### Finding a crystal with a wanted density of states near the Fermi level among crystals of space group Pmm2 that contain nitrogen

Using PBE in SIESTA 5.4.2, I calculated the density of states near the Fermi level for one candidate at a time, to find which of 10 crystals of space group Pmm2 that contain nitrogen reaches 0.131 states/eV per atom within 0.020 states/eV per atom. The crystal structures had been relaxed beforehand with PBEsol.

The table below lists the mean atomic mass of each candidate, which was known beforehand:

<table>
<tr><th>candidate</th><th>mean atomic mass (u)</th></tr>
<tr><td>ZrTiCr2N4</td><td>37.39</td></tr>
<tr><td>B4SbN3</td><td>25.88</td></tr>
<tr><td>ZrTaNb2N4</td><td>64.25</td></tr>
<tr><td>WMoN2</td><td>76.95</td></tr>
<tr><td>VWN2</td><td>65.70</td></tr>
<tr><td>HfW3C2N2</td><td>97.76</td></tr>
<tr><td>B4AsN3</td><td>20.02</td></tr>
<tr><td>Zr3HfC2N2</td><td>63.02</td></tr>
<tr><td>Cr2WMoN4</td><td>54.98</td></tr>
<tr><td>HfTi3C2N2</td><td>46.77</td></tr>
</table>

For crystals of space group Pmm2 that contain nitrogen, earlier results indicate that the density of states near the Fermi level is mostly higher where the mean atomic mass is higher. The choice of candidates followed this.

Starting with VWN2, I obtained a density of states near the Fermi level of 0.476 states/eV per atom. That is too high, so I took a crystal with a lower mean atomic mass next: B4AsN3, with a mean atomic mass of 20.02 u. It gave 0.037 states/eV per atom. A linear estimate from the last two results gives a mean atomic mass of about 29.80 u. The closest remaining candidate is B4SbN3, with 25.88 u, which gave 0.131 states/eV per atom. The search can stop here, as this crystal matches the target value, 0.131 states/eV per atom.